The target for Li2MnN2 (P-3m1) is a maximum zone-centre phonon frequency without LO shift of 664.56 cm⁻¹, within 0.90 cm⁻¹. The setting to find is the strain along [1-100] under uniaxial stress, and PET-OMat-S calculations in UPET are used for it. The available settings are -1.5, -0.75, 0, +0.75 and +1.5 %, and no others.

We start at +1.5 % and get 659.87 cm⁻¹.

Too low on the first run, at the edge of the range. Only one direction is left to search. With +0.75 %, the result is 664.91 cm⁻¹.

That meets the target. At +0.75 %, the value is 664.91 cm⁻¹, and the search took two runs.